The target is a band gap of 5.64 eV for SiO2 (C2/c), with a tolerance of 0.01 eV. The biaxial strain in the (010) plane is varied, and each setting is calculated with PBE in VASP. Only the values -1.6, -0.8, 0, +0.8 and +1.6 % can be sampled in the calculations.

We start at 0 %. The result is 5.59 eV. The value is too low. A second run, at +1.6 %, is needed to see which way to go. It gives 5.47 eV. From a straight line through the last two points, the target lies at about -0.67 %. The run at -0.8 % gives 5.64 eV. The value is within the tolerance. No further runs are needed. The search took three runs.